**Finding the strain along [001] under uniaxial stress at which ZnSn3O4 (I4mm) reaches a set uniaxial stress**

For ZnSn3O4 (I4mm) I look for the strain along [001] under uniaxial stress that brings the uniaxial stress to -0.3 GPa, give or take 0.1 GPa, using PBE+D3(BJ) in VASP. Runs are possible at -2, -1, +1 and +2 % only, so I have to work with those points.

At +1 % the first run gives 0.3 GPa. The last result is too high, and more stretching needs more tensile stress. I therefore chose -1 % as the next setting. Result: -0.4 GPa. The result matches the target of -0.3 GPa closely enough, so I end the search.